The task is to find which of 11 crystals that contain nitrogen has a minimum direct gap of 4.17 eV, to within 0.10 eV. The minimum direct gap is calculated for one candidate at a time with LDA (VWN) in FLEUR MaX-R8.1. All structures were first relaxed at the r2SCAN level. The candidates and their known mean atomic masses are listed below.

```json
[
  {"candidate": "AlN", "structure": "P6_3/mmc", "mean atomic mass (u)": 20.5},
  {"candidate": "YIn2N3", "structure": "C2/c", "mean atomic mass (u)": 60.1},
  {"candidate": "AlN", "structure": "zinc blende", "mean atomic mass (u)": 20.5},
  {"candidate": "InAlN2", "structure": "P3m1", "mean atomic mass (u)": 42.5},
  {"candidate": "Ca2NF", "structure": "P-3m1", "mean atomic mass (u)": 28.3},
  {"candidate": "Sc2AlN3", "structure": "Immm", "mean atomic mass (u)": 26.5},
  {"candidate": "AlIn2N3", "structure": "I-4m2", "mean atomic mass (u)": 49.8},
  {"candidate": "ScGaN2", "structure": "P4/nmm", "mean atomic mass (u)": 35.7},
  {"candidate": "Y2ScInN4", "structure": "Cm", "mean atomic mass (u)": 49.2},
  {"candidate": "AlN", "structure": "wurtzite", "mean atomic mass (u)": 20.5},
  {"candidate": "Sc3In2N5", "structure": "Immm", "mean atomic mass (u)": 43.5}
]
```

The selection draws on earlier results for crystals that contain nitrogen, in which a higher mean atomic mass has mostly been accompanied by a smaller minimum direct gap. Starting with YIn2N3, the minimum direct gap comes out at 1.02 eV. This is below the target, so a crystal with a lower mean atomic mass was chosen next: Ca2NF, whose mean atomic mass is 28.3 u. It gives 1.44 eV. The value falls short of the target. We therefore moved to AlN (zinc blende), whose mean atomic mass is lower at 20.5 u, and obtained 4.18 eV. This crystal meets the requirement, and no further candidates need checking.